### Finding a crystal with a given band gap among crystals of space group Pm-3m that contain bromine

The task is to find, among 9 crystals of space group Pm-3m that contain bromine, a crystal whose band gap is 6.11 eV. A deviation of 0.20 eV is allowed. The calculations use PBE0@PBE in GPAW 26.7.0, one crystal after another. All structures were first relaxed. This was done with PBEsol. We start from the mean atomic mass, which is known for all candidates:

```
candidate  mean atomic mass (u)
Li4Br3Cl                  37.87
Ag4IBr3                   99.76
Ag4I3Br                  111.51
K3LiBr4                   55.48
Ca3AsBr3                  62.12
Li4IBr3                   49.30
Li4I3Br                   61.05
Li4BrCl3                  26.75
KLi3Br4                   47.44
```

To choose, we look at earlier results for crystals of space group Pm-3m that contain bromine. There, a smaller band gap mostly goes with a higher mean atomic mass.

1. For Li4I3Br, the first candidate, we get 5.90 eV.
2. The result lies below the target. So we turn to Li4IBr3, which has a lower mean atomic mass of 49.30 u. Its value is 6.67 eV.
3. The last two results define a straight line. On it, the target falls at a mean atomic mass of about 57.85 u. K3LiBr4 comes closest, with 55.48 u, and gives 5.96 eV.

This crystal meets the target of 6.11 eV. We stop after three runs.